The shortest interatomic distance of KI (rock salt) should come to 3.56 Å, within 0.01 Å. The question is which biaxial strain in the plane normal to [111] achieves this, and PBE calculations in the unnamed code settle it. Runs were possible at a fixed set of values, namely -2.5, 0, +0.42 and +1.25 %.

At 0 %, the first calculation yields 3.59 Å. The value stands too high at this point. Because stretching a crystal usually moves its atoms apart, the right move is clear. The search goes to -2.5 %. There it finds 3.56 Å. That counts as a match for 3.56 Å. The search stops after two runs.